Finding the biaxial strain in the (001) plane that gives KGdCr2O6 (P4/mmm) a wanted volume per atom

Here we search for the biaxial strain in the (001) plane that gives KGdCr2O6 (P4/mmm) a volume per atom of 10.80 Å³, within 0.02 Å³, using PBE in VASP 6.6.1. Only the settings -4.5, -3, -1.5 and 0 % are available for runs.

Start with 0 %: the result is 11.13 Å³.
Because stretching a crystal usually gives it more volume, a value that is too high points to -3 %. That run gives 10.79 Å³.
This is within the tolerance, so the search stops here.
Between the runs, exactly 10.80 Å³ would lie at about -2.91 %, by interpolation.